It is to be determined which of 13 crystals that contain ruthenium reaches a mean nearest-neighbour distance of 2.3738 Å, with a tolerance of 0.0200 Å. The calculations are run one candidate at a time in VASP, with PBEsol.

Known values of mean atomic mass for all candidates are given in the following table.

| candidate | mean atomic mass (u) |
|---|---|
| Pt4Ru (Immm) | 176.3 |
| TaAlCoRu (Pmmm) | 92.0 |
| Co2NiRu (Cm) | 69.4 |
| AlRu2Si (P4/mmm) | 64.3 |
| NiPdRu2Si4 (Pm) | 59.9 |
| LaRu4As12 (Im-3) | 84.8 |
| FeRu (WC type) | 78.5 |
| Al2RhRu (Heusler) | 64.5 |
| AlNiRuMo (P4mm) | 70.7 |
| Sr4IrRuO8 (C2/m) | 55.1 |
| IrRu3Si4 (Pm) | 76.0 |
| Pd2RuBi3 (R-3c) | 156.8 |
| La2ScRuO6 (Fm-3m) | 52.0 |

Among crystals that contain ruthenium, a higher mean atomic mass has mostly been found together with a larger mean nearest-neighbour distance in earlier results. The choice of the next candidate was guided by this.

First, AlNiRuMo is tried, giving 2.5373 Å. Since the value is too high, a lower mean atomic mass is looked for. Sr4IrRuO8 (55.1 u) is chosen and gives 2.1038 Å. The linear estimate from the last two results is a mean atomic mass of about 64.8 u. The remaining candidate nearest to that is Al2RhRu, at 64.5 u, and it gave 2.5722 Å. Following a straight line through the last two results, a mean atomic mass of about 60.5 u should fit. NiPdRu2Si4, with 59.9 u, is the nearest remaining and gives 2.3749 Å. This crystal is therefore the one that was sought, and the search ends after four runs.